We sought the thickness of a film with (110) faces at which the work function of VN (zinc blende) reaches 4.515 eV, within 0.001 eV, using r2SCAN+rVV10 calculations in VASP. The calculations used structures that had previously been relaxed with LDA. Calculations are available only at 4.6, 7.7, 10.8 and 13.8 Å.

At 4.6 Å, the first calculation gave 4.288 eV. The search began at an extreme setting. That run gave a value below the target. All remaining candidates therefore lie on one side. The next run, at 7.7 Å, gives 4.495 eV. The last run approached the target but did not reach it. The next run, further along at 13.8 Å, yielded 4.518 eV. The target lies between the results at 7.7 Å and 13.8 Å, so the next run was at 10.8 Å, between them. It gave 4.515 eV. This meets the tolerance. In total, the search required four runs.